**Elastic constant C13 as a selection criterion for crystals of space group I4_1/amd**

Among 10 crystals of space group I4_1/amd we look for a crystal whose elastic constant C13 is 28.6 GPa to within 4.0 GPa. Each candidate is calculated separately with PET-OMAD-S, using UPET 0.3.1. Earlier calculations have already determined the mean nearest-neighbour distance of each candidate. These values are listed here.

```
candidate	mean nearest-neighbour distance (Å)
Sn	3.02
ZrO2	2.06
HfTiC2	2.19
YVSe4	2.36
TiNbC2	2.17
HfO2	2.05
TiO2	1.93
HfNbC2	2.25
ZrHfN2	2.24
ZrSiO4	1.71
```

For crystals of space group I4_1/amd, earlier results suggest that a larger mean nearest-neighbour distance usually comes with a lower elastic constant C13, so the choice follows that trend.

1. The calculation for ZrHfN2, the first candidate, gives an elastic constant C13 of 102.0 GPa.
2. The last value is too high. Choosing a larger mean nearest-neighbour distance leads to Sn, with a mean nearest-neighbour distance of 3.02 Å, which gives 30.6 GPa.

This matches the target of 28.6 GPa within the tolerance. The crystal sought has been found.